We sought the thickness of a film with (10-10) faces at which the minimum direct gap of AlP (wurtzite) reaches 1.939 eV to within 0.001 eV, using PBE+D3 calculations in GPAW. Runs are available at 6.6, 10, 13.3 and 16.6 Å and at no other settings.

The search started at 10 Å, where the value obtained was 1.958 eV. The value is too high, and one point alone does not indicate the direction of the trend. A second run at 16.6 Å gave 1.937 eV.

The results at 10 Å and 16.6 Å bracket the target. A run at the intermediate setting 13.3 Å yielded 1.939 eV. The result is within the tolerance, and no further runs were needed. In total the search took three runs.